Biaxial strain in the (010) plane as a control on the density of Au4Mo (C2/m)

Using EAM in LAMMPS, the biaxial strain in the (010) plane is varied until the density of Au4Mo (C2/m) lies within 0.008 g/cm³ of 17.098 g/cm³. The available settings were limited to -1, 0, +1 and +2 %.

The first run, at -1 %, gives 17.151 g/cm³. So far the result is too high, and because stretching a crystal usually lowers its density, the search moves to +1 %. There the calculation gives 17.042 g/cm³.

Drawing a straight line through the last two results puts the target at about 0.0 %. Of the available settings, 0 % is nearest, and it gives 17.095 g/cm³. Here the target of 17.098 g/cm³ is met within the tolerance, after three runs in total.

For reference, each run described above appears in the following table, in order of execution.

| strain (%) | density (g/cm³) |
|---|---|
| -1 | 17.151 |
| 1 | 17.042 |
| 0 | 17.095 |